Using PBEsol in SIESTA 5.4.2, we search 11 crystals that contain lead for one with a mean nearest-neighbour distance of 2.63 Å, allowing a deviation of 0.04 Å. Candidates are calculated one at a time.

We already have the mean atomic mass for all candidates, as listed below.

```
candidate,mean atomic mass (u)
HfNbPb2O6 (P4/mmm),78
BaZr2PbO6 (Pmm2),62
Pb5Bi (R32),207
SrCuPbO4 (I4mm),60
Li8PbO6 (R-3),24
Sr2HfPbO6 (Fm-3m),66
NiCu2Pb (Heusler),98
Li2MgPb (P6_3/mmc),61
TaPb2BiO6 (P4/mmm),90
Ge7Pb3C2 (Cm),96
PdPb2 (I4/mcm),174
```

The choice of candidate is guided by earlier results for crystals that contain lead, in which a higher mean atomic mass mostly came with a larger mean nearest-neighbour distance. The first candidate is PdPb2, with a mean nearest-neighbour distance of 2.96 Å. The value lies above the target. We therefore choose a crystal with a lower mean atomic mass, namely NiCu2Pb (98 u), which gives 2.65 Å. Since this is close enough to 2.63 Å, we have found the crystal and stop here after two runs.